# Looking for a crystal with a chosen shear modulus among crystals that contain boron

I tried to identify which of 15 crystals that contain boron has a shear modulus matching 148.4 GPa within 5.0 GPa. For this I ran PET-OMat-S calculations in UPET, one candidate at a time.

Earlier calculations give the volume per atom for every candidate. I list them below.

```json
[
  {"candidate": "AlBSbAs (Pc)", "volume per atom (Å³)": 21.21},
  {"candidate": "HfWB (P3m1)", "volume per atom (Å³)": 14.84},
  {"candidate": "NbAlB4 (Pmmm)", "volume per atom (Å³)": 8.96},
  {"candidate": "In3B2As5 (R3m)", "volume per atom (Å³)": 22.98},
  {"candidate": "Co3B (P-3m1)", "volume per atom (Å³)": 9.60},
  {"candidate": "MnCo2NiB2 (Cm)", "volume per atom (Å³)": 8.87},
  {"candidate": "AlGaBP3 (P3m1)", "volume per atom (Å³)": 17.73},
  {"candidate": "Fe5CoB6 (Amm2)", "volume per atom (Å³)": 7.94},
  {"candidate": "YAg2B2C (I4/mmm)", "volume per atom (Å³)": 13.82},
  {"candidate": "MnMoB4 (Pmmm)", "volume per atom (Å³)": 8.27},
  {"candidate": "Al6GaBP8 (P1)", "volume per atom (Å³)": 19.56},
  {"candidate": "Al2Ga3In4BSb10 (C2)", "volume per atom (Å³)": 31.10},
  {"candidate": "Al2GaBSb2As2 (Cm)", "volume per atom (Å³)": 23.79},
  {"candidate": "MnCrB8 (C2/m)", "volume per atom (Å³)": 7.34},
  {"candidate": "ScAlB4 (Pmmm)", "volume per atom (Å³)": 9.16}
]
```

For crystals that contain boron, earlier results suggest that the shear modulus is mostly lower when the volume per atom is larger. I used this rule to pick candidates.

The first candidate I calculated was Al2Ga3In4BSb10, and its shear modulus came out as 24.1 GPa.

Because the result was too low, I looked for a smaller volume per atom and chose HfWB at 14.84 Å³. I got 76.5 GPa.

The value was too low. I therefore picked MnCrB8, with a smaller volume per atom of 7.34 Å³, and got 224.8 GPa.

A straight line through the last two results puts the target at a volume per atom of about 11.20 Å³. Of the candidates left, Co3B (9.60 Å³) comes nearest, and it gave 62.7 GPa.

Using the last two results for a linear estimate, I expected the target at a volume per atom of about 8.41 Å³. Among the remaining crystals, MnMoB4 with 8.27 Å³ was the nearest, and its result was 133.1 GPa.

This was too low, so I chose a crystal with a smaller volume per atom next: Fe5CoB6, whose volume per atom is 7.94 Å³. It gave 146.8 GPa.

That meets the target of 148.4 GPa within the tolerance, so this is the crystal I wanted, found after six runs.